For Si2GeN4 (P2_1/m), the aim is a volume per atom of 11.62 Å³, within 0.02 Å³, and the quantity to be varied is the biaxial strain in the (001) plane. The calculations were carried out at the PBE level in GPAW 26.7.0. Calculations are, however, available only at -0.8, 0, +0.8 and +1.6 %, so the answer must be drawn from these settings alone.

At 0 %, the calculation yields 11.40 Å³. Because stretching a crystal usually gives it more volume, a value that is too low indicates which side of the range to explore. The next run, at +0.8 %, yields 11.51 Å³. A linear estimate from the last two points places the target near +1.60 %, so the next run is at +1.6 %, the closest setting available. It gives 11.63 Å³. With the target met to within the tolerance, nothing further is required.